The aim is to find the strain along [010] under uniaxial stress at which the uniaxial stress of Co7Cu3 (Amm2) equals 4.00 GPa to within 0.40 GPa. Calculations were performed with PET-OMat-S in UPET 0.3.1. Calculations are available only at -2, -1, +1 and +2 %.

Starting at -2 %, the calculation gives -5.07 GPa. It is known that more stretching needs more tensile stress. As the value so far is too low, the next run used -1 % and yielded -2.37 GPa. Drawing a straight line through the last two points places the target at about +1.4 %. The run at +1 %, the nearest available setting, gives 2.07 GPa. A straight line through the last two runs reaches the target at about +1.9 %. The nearest available setting is +2 %, which gives 3.83 GPa. The result agrees with the target of 4.00 GPa within the tolerance, so no further runs were made.